The net spin moment per atom across films with (11-20) faces and the crystal closest to a target

We are looking among 15 films with (11-20) faces for one with a net spin moment per atom of 0.73 μB, give or take 0.04 μB. Each candidate is calculated separately with PBE in GPAW 26.7.0. Here is the mean nearest-neighbour distance of each candidate, as found in earlier calculations.

```
candidate        crystal structure                    film  mean nearest-neighbour distance (Å)
CrCuS2(11-20)                  R3m                   3.5 Å                               2.2507
CrCuAsBr(11-20)                R3m                   5.6 Å                               2.3496
FeSe(11-20)              NiAs type                   7.7 Å                               2.5095
MnBi(11-20)              NiAs type                   4.3 Å                               2.7574
MnCoS2(11-20)                 R-3m                   5.3 Å                               2.2769
LiMnS2(11-20)                 R-3m                   5.3 Å                               2.3833
FePd(11-20)                   R-3m                   6.8 Å                               2.5829
CoCu(11-20)                   R-3m                   7.5 Å                               2.4127
VMnBi2(11-20)                P-3m1                   4.2 Å                               2.8087
MnNiGe(11-20)             P6_3/mmc                   6.1 Å                               2.4655
CoRh(11-20)                WC type                   4.0 Å                               2.4126
NaCrSe2(11-20)                   –  8 Å, Na at the surface                               2.5736
TaFeN2(11-20)                P-6m2                   4.4 Å                               2.0075
CrSi(11-20)               P6_3/mmc                   4.2 Å                               2.3385
Cr2W3N5(11-20)                   –  7 Å, Cr at the surface                               2.0985
```

The choice follows a trend seen for films with (11-20) faces. Earlier results show that a larger mean nearest-neighbour distance mostly comes with a larger net spin moment per atom.

For FeSe(11-20), the first candidate, the net spin moment per atom is 1.77 μB. Since that is too high, we choose TaFeN2(11-20), with a smaller mean nearest-neighbour distance of 2.0075 Å, and obtain 0.59 μB. A linear estimate through the last two points suggests a mean nearest-neighbour distance near 2.0671 Å. Cr2W3N5(11-20), with 2.0985 Å, is the nearest candidate left, and it gives 0.49 μB. Against the rule of thumb, Cr2W3N5(11-20) landed further from the target. The mean nearest-neighbour distance clearly is not the whole story, so we keep going. Since that is too low, we choose CrCuS2(11-20), with a larger mean nearest-neighbour distance of 2.2507 Å, and obtain 0.75 μB. So this crystal is the one we were looking for.